# A survey of films that contain vanadium for a chosen density of states near the Fermi level

To find which of 10 films that contain vanadium reaches a density of states near the Fermi level of 1.18 states/eV per atom within 0.02 states/eV per atom, the candidates are calculated one after another with VASP at the PBEsol level.

For each of the candidates, the mean nearest-neighbour distance has already been calculated in earlier work, and these values are collected in the table below.

| candidate | crystal structure | film | mean nearest-neighbour distance (Å) |
|---|---|---|---|
| Zr2VN3(010) | Immm | 4.5 Å | 2.139 |
| VPt3(111) | Cu3Au type | 8.9 Å | 2.610 |
| VCo2MoSi2(100) | Pmn2_1 | 7.1 Å | 2.309 |
| NbVS4(100) | Cmmm | 8.2 Å | 2.304 |
| V2FeRu(110) | P4/mmm | 4.1 Å | 2.323 |
| V2Co3Si4(111) | – | 9 Å, V at the surface | 2.293 |
| Ta2VC3(110) | I4/mmm | 6.5 Å | 2.088 |
| VCuTeO(100) | P4/nmm | 5.4 Å | 2.221 |
| V2WC3(10-10) | P-62c | 12.8 Å | 2.061 |
| NbVCN(11-20) | P3m1 | 4.3 Å | 1.983 |

Since earlier results for films that contain vanadium show that those with a larger mean nearest-neighbour distance mostly have a higher density of states near the Fermi level, the mean nearest-neighbour distance of each candidate offered a guide to where its density of states near the Fermi level would lie.

The first candidate is V2Co3Si4(111), whose density of states near the Fermi level comes out as 0.50 states/eV per atom. Because the last value is too low, VPt3(111) is chosen next for its larger mean nearest-neighbour distance of 2.610 Å, yielding 1.17 states/eV per atom. This crystal is therefore the one that was sought, and the search ended there.